We search 10 crystals of three elements for one with a maximum zone-centre phonon frequency without LO shift of 591.6 cm⁻¹, within 30.0 cm⁻¹. Each candidate is calculated in turn with LAK in VASP 6.6.1.

The table below lists the mean nearest-neighbour distance of each candidate, taken from earlier calculations.

```json
[
  {"candidate": "SiGeSn2", "structure": "P3m1", "mean nearest-neighbour distance (Å)": 2.6645},
  {"candidate": "BeSeO4", "structure": "I-4", "mean nearest-neighbour distance (Å)": 1.6302},
  {"candidate": "TiPtGe", "structure": "half-Heusler", "mean nearest-neighbour distance (Å)": 2.5983},
  {"candidate": "Ca2NF", "structure": "P-3m1", "mean nearest-neighbour distance (Å)": 2.4541},
  {"candidate": "SrHfSe3", "structure": "cubic perovskite", "mean nearest-neighbour distance (Å)": 2.8338},
  {"candidate": "Ca2AuN", "structure": "Heusler", "mean nearest-neighbour distance (Å)": 2.9368},
  {"candidate": "BeTeO4", "structure": "I-4", "mean nearest-neighbour distance (Å)": 1.6575},
  {"candidate": "SrHfS3", "structure": "cubic perovskite", "mean nearest-neighbour distance (Å)": 2.6986},
  {"candidate": "Cd2TeSe", "structure": "P3m1", "mean nearest-neighbour distance (Å)": 2.7575},
  {"candidate": "SrHfO3", "structure": "cubic perovskite", "mean nearest-neighbour distance (Å)": 2.2348}
]
```

For crystals of three elements, earlier results suggest that as the mean nearest-neighbour distance rises, the maximum zone-centre phonon frequency without LO shift tends to fall. That helps in choosing which candidate to try. The first candidate is Ca2NF, and its maximum zone-centre phonon frequency without LO shift comes out as 539.5 cm⁻¹. Since the value is too low, we move to BeTeO4, which has a smaller mean nearest-neighbour distance (1.6575 Å). The result is 848.3 cm⁻¹. A straight line through the last two points reaches the target at a mean nearest-neighbour distance near 2.3197 Å. The best match left is SrHfO3, with a mean nearest-neighbour distance of 2.2348 Å, which gives 576.6 cm⁻¹. This is the crystal we were after, which ends the search after three runs.